Finding the share of Zr replaced by Ti for a target lattice parameter a in ZrSeS (P6_3mc)

For ZrSeS (P6_3mc), the lattice parameter a depends on the share of Zr replaced by Ti. This search finds the share of Zr replaced by Ti that gives a lattice parameter a of 3.6438 Å, within 0.0100 Å. The calculations are done with rVV10 in the unnamed plane-wave code. Calculations are restricted to the settings 0, 25, 50, 75 and 100 %.

The search starts at 75 %. The result is 3.5778 Å. The first value falls short of the target. To find the direction, a second run is made at 100 %. Its result is 3.5046 Å.

A linear estimate from the last two runs puts the target near 52 %. The closest setting that can be used is 50 %. It gives 3.6455 Å. The target of 3.6438 Å is reached within the tolerance. The search stops after three runs.

The following table summarizes every run. Rows follow the order in which the runs were made.

| share replaced (%) | a (Å) |
|---|---|
| 75 | 3.5778 |
| 100 | 3.5046 |
| 50 | 3.6455 |